Finding the biaxial strain in the (010) plane that gives CdHg3O4 (Pm) the wanted strain normal to the plane

I looked for the biaxial strain in the (010) plane at which CdHg3O4 (Pm) has a strain normal to the plane of 2.481 %, within 0.200 %. The runs used optB86b-vdW in VASP 6.6.1. The calculations can only be done at -2, -1, +1 and +2 %, so those are the values to pick from.

I began with a run at -1 %. It came out at 1.206 %. The value is too low. From physics, a crystal that is stretched in a plane usually gets thinner across it. So the next run uses -2 %. The result is 2.442 %. This lies within the tolerance of the target. The search took two runs.